# Screening crystals that contain fluorine by density

Among 12 crystals that contain fluorine, you look for a density of 4.6 g/cm³, with a tolerance of 0.1 g/cm³. The calculations run one by one in CP2K with PBE+D4. The table gives the mean atomic mass, already known, for every candidate.

```json
[
  {"candidate": "K4LiAlF8 (C2/m)", "mean atomic mass (u)": 24.4},
  {"candidate": "SrZnNF (P4/nmm)", "mean atomic mass (u)": 46.5},
  {"candidate": "CsNaF2 (R-3m)", "mean atomic mass (u)": 48.5},
  {"candidate": "CdF2 (rutile)", "mean atomic mass (u)": 50.1},
  {"candidate": "Rb2MgZnF6 (P4/mmm)", "mean atomic mass (u)": 37.5},
  {"candidate": "Na4SrTe2F2 (P4/mmm)", "mean atomic mass (u)": 52.5},
  {"candidate": "NaF (rock salt)", "mean atomic mass (u)": 21.0},
  {"candidate": "KF (rock salt)", "mean atomic mass (u)": 29.0},
  {"candidate": "Au4N3F3 (C2)", "mean atomic mass (u)": 88.7},
  {"candidate": "RbNaF2 (R-3m)", "mean atomic mass (u)": 36.6},
  {"candidate": "CaF2 (Pmc2_1)", "mean atomic mass (u)": 26.0},
  {"candidate": "KNaF2 (R-3m)", "mean atomic mass (u)": 25.0}
]
```

We pick candidates with a simple rule that holds for crystals that contain fluorine: a higher mean atomic mass usually comes with a higher density. The first candidate is KNaF2, and its density comes out as 2.6 g/cm³. Too low, so you choose SrZnNF, whose mean atomic mass is higher at 46.5 u. The calculation gives 5.3 g/cm³. Joining the last two results by a straight line, you expect the target at a mean atomic mass of about 40.9 u. You pick Rb2MgZnF6, at 37.5 u, and get 4.3 g/cm³. None of the untried candidates has a mean atomic mass between 37.5 u and 46.5 u, the range that the results and the search rule point to. The search therefore ends without a match after three runs. The closest value comes from Rb2MgZnF6: 4.3 g/cm³.